The substitution energy of gallium-doped crystals and a search for a chosen value

We are looking for a crystal among 11 gallium-doped crystals whose substitution energy is 5.317 eV to within 0.200 eV. The substitution energy is calculated for one candidate after another, using SevenNet-0 in SevenNet 0.13.0.

We begin with what earlier calculations tell us: the change in volume per atom of every candidate, shown in the table below.

| candidate | crystal structure | defect | change in volume (%) |
|---|---|---|---|
| RuSi | CsCl type | Ga-doped, cell of 32 atoms | 0.49 |
| AlPd | P2_13 | Ga-doped, cell of 32 atoms | 0.19 |
| SiO2 | I-42d | Ga-doped, +1% biaxial strain in the (001) plane, cell of 24 atoms | 2.45 |
| La2MgZn3Al4 | P-4m2 | Ga-doped, cell of 30 atoms | 0.09 |
| ScN | rock salt | Ga-doped, cell of 32 atoms | -1.01 |
| Si3GeO8 | Pmmm | Ga-doped, cell of 48 atoms | 1.98 |
| Al2Cu2Ag | R3m | Ga-doped, cell of 35 atoms | 0.16 |
| AlInCdO4 | Imma | Ga-doped, cell of 28 atoms | -1.60 |
| Si2Ge3Sn | P3m1 | Ga-doped, cell of 24 atoms | -2.19 |
| SiGe4C | P3m1 | Ga-doped, cell of 24 atoms | -0.04 |
| MgZnSe2 | R3m | Ga-doped, cell of 28 atoms | 0.34 |

To choose among the candidates, we relied on a trend seen in earlier results for gallium-doped crystals: a larger change in volume per atom mostly goes with a higher substitution energy. Our first choice is Ga-doped SiGe4C, with a calculated substitution energy of 0.131 eV. We need to bring the value up, so the next crystal should have a larger change in volume per atom. We pick Ga-doped SiO2 (2.45 %) and get 5.215 eV. We can stop here, since Ga-doped SiO2, at 5.215 eV, is close enough to 5.317 eV. The search took two runs.